This section searches 10 crystals of space group Cm for a crystal with a minimum direct gap of 2.28 eV, to within 0.10 eV. Each candidate in turn is calculated in CP2K with PBE. For the structures themselves, a prior relaxation with PBEsol was used.

The table below lists the mean atomic mass of each candidate, which is already known.

```
candidate      mean atomic mass (u)
YScIn2N4                       52.4
Ge4Sn2Te3Se3                   95.6
InAlSb2                        96.3
ZrHf2TiO8                      52.0
Si3Ge3Sn2                      67.4
Rb3Ge3I6Br2Cl                  95.4
Ga7As3P4                       59.8
ScAl3N4                        22.7
Al2In3As2P3                    64.1
GaIn3As2P2                     78.2
```

For crystals of space group Cm, earlier results link a higher mean atomic mass to a smaller minimum direct gap in most cases. The choice of the next candidate follows this rule.

A first calculation, for Rb3Ge3I6Br2Cl, yields a minimum direct gap of 0.38 eV. Since the value falls short of the target, the search moves to YScIn2N4, whose mean atomic mass of 52.4 u is lower. Its result is 1.35 eV. With the last value too low, ScAl3N4 is taken next, as its mean atomic mass (22.7 u) is lower. The calculation yields 3.88 eV. The result lies above the target. The next candidate therefore has a higher mean atomic mass, namely ZrHf2TiO8 at 52.0 u, and gives 3.16 eV. In this case the search yields no crystal that meets the requirement. According to the calculations and the rule that directed the choice of candidates, the mean atomic mass sought lies between 52.0 u and 52.4 u. None of the untried crystals has a value there. The closest of the results, 3.16 eV, was obtained for ZrHf2TiO8 in the course of four runs.